This section seeks the share of S replaced by O for which SnS2 (Fd-3m) attains a shear modulus of 26.58 GPa, allowing a deviation of 0.30 GPa. The shear modulus is calculated with MACE-MPA-0 using MACE. Runs were possible at 0, 12.5, 50, 75 and 100 % only, and the discussion below is confined to these settings.

Beginning at 100 %, the first run returns 46.28 GPa. The value obtained at the extreme setting used first is too high. This leaves only the settings on one side to be examined, beginning with 50 %, for which the calculation gives 27.46 GPa.

Proceeding in the same direction, as the last step was insufficient, the next run at 12.5 % yields 27.06 GPa. The last step moved the value in the right direction but not far enough. The next calculation is therefore made further on, at 0 %, and gives 26.40 GPa. As this value is within the tolerance of the target, the search is concluded, having required four runs in total.

The entries below correspond to the runs just described and are given in the order of execution.

```
share replaced (%),shear modulus (GPa)
100,46.28
50,27.46
12.5,27.06
0,26.40
```